# A screen of crystals that contain magnesium for a given band gap

Here we have 12 crystals that contain magnesium. We want one whose band gap is 1.697 eV, give or take 0.200 eV. The runs use N12 in VASP 6.6.1, one candidate at a time. The known values of the mean atomic mass are these:

| candidate | mean atomic mass (u) |
|---|---|
| MgHfO3 (R3c) | 50 |
| BaMg2Sb2 (P-3m1) | 86 |
| MgSiO3 (R3c) | 20 |
| Mg2SeS (I-42d) | 40 |
| MgAu2GeSe4 (I-42m) | 101 |
| Li2MgGeSe4 (I-42m) | 53 |
| MgGeSb2 (I-42d) | 85 |
| MgAl2AgAu2 (P-3m1) | 97 |
| MgZn5Te6 (Pmm2) | 93 |
| Mg2PN3 (Cmc2_1) | 20 |
| MgHgS2 (R-3m) | 72 |
| Mg2ZnCdO4 (R-3m) | 36 |

The mean atomic mass helps us here. In earlier results for crystals that contain magnesium, crystals with a higher mean atomic mass mostly had a smaller band gap.

Our first choice is Mg2ZnCdO4. The calculated band gap is 2.049 eV. Too high. We need a higher mean atomic mass, so we take Mg2SeS (40 u). It gives 3.143 eV. Against the rule of thumb, Mg2SeS takes us away from the target. The mean atomic mass is not the only factor. The search continues. With the result above the target, I move to Li2MgGeSe4, whose mean atomic mass of 53 u is higher. The calculation gives 1.750 eV. The result is close enough to 1.697 eV, and the search stops here.